This search looks for the biaxial strain in the (001) plane that brings the band gap of CsPH2O4 (P2_1/m) to 5.496 eV within 0.009 eV, using SIESTA with revPBE+D3(BJ). The geometries going into these calculations come from a prior relaxation with PBE. Only the following settings are available for runs: -1.5, -0.75, 0, +0.75 and +1.5 %.

The first run, at 0 %, gives 5.401 eV. We are below the target, but one run does not give us a slope. At -0.75 %, the next run gives 5.448 eV. Going by a straight line through the two latest results, the target should be at roughly -1.52 %. So we take -1.5 %, the nearest available, and obtain 5.495 eV. That is close enough to 5.496 eV, and the search ends after three runs.